The objective was a shear modulus of 109.77 GPa, within 4.00 GPa, from one of 11 crystals that contain tungsten. Candidates were calculated one after another in UPET with PET-OMat-S. The table below records the volume per atom of each candidate, as obtained in earlier calculations.

```
candidate,structure,volume per atom (Å³)
TaWMoP3,P3m1,14.99
Al5AgWMo,P4/mmm,15.61
WB,I4_1/amd,10.50
TiWN,P3m1,12.26
WMo3O12,P1,14.00
TiAl2Co2W,C222_1,13.34
Zr2WMo3N6,P3m1,10.79
NbWMoC3,P-6m2,10.89
ZrTi2WSi4,Pm,15.32
NbCrW2AsP,P4mm,15.12
Ta5WC2N4,Cm,11.62
```

The choice was guided by earlier results for crystals that contain tungsten, among which a larger volume per atom mostly went with a lower shear modulus.

A first calculation for WB returned 172.58 GPa. The value was above the target. TiAl2Co2W followed, with a larger volume per atom of 13.34 Å³, and yielded 99.30 GPa. With the result too low, the search moved to a smaller volume per atom: TiWN (12.26 Å³), which gave 111.27 GPa. The result met the target of 109.77 GPa within the tolerance, so this was the crystal being sought.